# Screening crystals that contain nickel for a set value of longitudinal speed of sound

Goal: find which of 13 crystals that contain nickel has a longitudinal speed of sound of 5.955 km/s, within 0.090 km/s. Candidates are calculated one at a time with PBEsol in VASP.

Earlier calculations have already provided the mean nearest-neighbour distance of every candidate:

| candidate | mean nearest-neighbour distance (Å) |
|---|---|
| MgNiSb (half-Heusler) | 2.604 |
| Al3NiRhIr (P4mm) | 2.536 |
| Mg2NiAgSb2 (P-4m2) | 2.649 |
| Al3NiCu (P-3m1) | 2.407 |
| ZrNiSi (Pnma) | 2.459 |
| In2Ni3Sn (P6/mmm) | 2.598 |
| YSc3Ni4Bi4 (P-43m) | 2.681 |
| YNi2 (cubic Laves) | 2.643 |
| NiPt2Sn (P4/mmm) | 2.764 |
| CdCoNiGe (P4mm) | 2.499 |
| NiRuWMo (Pmm2) | 2.637 |
| Ni2Pd3PtSi3 (Amm2) | 2.358 |
| Al3Ni2Ru (Cmmm) | 2.483 |

The choice is guided by earlier results for crystals that contain nickel: there, a larger mean nearest-neighbour distance mostly means a lower longitudinal speed of sound.

Run 1, Mg2NiAgSb2: 4.535 km/s. The result is below the target, so the next candidate has a smaller mean nearest-neighbour distance. Al3Ni2Ru, at 2.483 Å, gives 6.574 km/s. A straight line through the last two results meets the target at a mean nearest-neighbour distance of about 2.533 Å, so we calculate Al3NiRhIr, the nearest remaining at 2.536 Å, and get 5.913 km/s. With the target, 5.955 km/s, met, this is the crystal sought. The search ends after three runs.